Searching over the pressure for a wanted lattice parameter a of BaLiLaTeO6 (F-43m)

The lattice parameter a of BaLiLaTeO6 (F-43m) depends on the pressure. We look for the pressure that gives 7.7908 Å, within 0.0100 Å. For this we run PBEsol calculations in the unnamed plane-wave code. The calculations can be done only at 0, 4, 8 and 16 GPa.

The first setting tried is 0 GPa. It yields 7.9527 Å.

The last result was too high. The next step follows from the fact that pressure usually shortens the lattice parameters. We therefore try 8 GPa. The run gives 7.7959 Å.

This value is close enough to the target. No further runs are needed.